For CuSnH12N2O6 (P-1), we want to find the biaxial strain in the (100) plane at which the volume per atom comes to 8.014 Å³, within 0.040 Å³. We answer this with calculations using rev-vdW-DF2 in VASP. To answer this, we work with a short list of settings: -3, -1.5, 0, +1.5 and +3 %. No other settings can be used for the runs.

To start, we run the calculation at -3 %. It gives 7.402 Å³. At this point the result is too low. Here a basic fact helps us: stretching a crystal usually gives it more volume. Following it, we choose 0 % for the next run and obtain 7.741 Å³. A straight line through the last two runs reaches the target at about +2.4 %. The nearest setting available is +3 %, and it gives 8.102 Å³. The results at 0 % and +3 % lie on either side of the target. A setting between them, +1.5 %, is the natural next choice. It gives 7.915 Å³. The search stops here with no match. A straight line between the results for +1.5 % and +3 % reaches 8.014 Å³ at about +2.3 %, but those two neighbouring settings are the nearest we can use, and neither result is within the tolerance. The closer one is +3 %, at 8.102 Å³.

To keep track of the steps, all runs are collected here in the order they were carried out.

| strain (%) | volume per atom (Å³) |
|---|---|
| -3 | 7.402 |
| 0 | 7.741 |
| 3 | 8.102 |
| 1.5 | 7.915 |